Search over biaxial strain in the (0001) plane for a chosen minimum direct gap of Na2HCl (R-3m)

At which biaxial strain in the (0001) plane does the minimum direct gap of Na2HCl (R-3m) reach 4.165 eV, within 0.009 eV? I answer this with PBE+D2 calculations in ABINIT. Calculations can be run at 0, +1, +2 and +3 %, but not at values in between or beyond these.

I start at +1 %, which gives 4.228 eV. Too high so far. I need a second point to see the direction, and the run at +2 % gives 4.167 eV. The search is complete after two runs, as the result falls within the tolerance.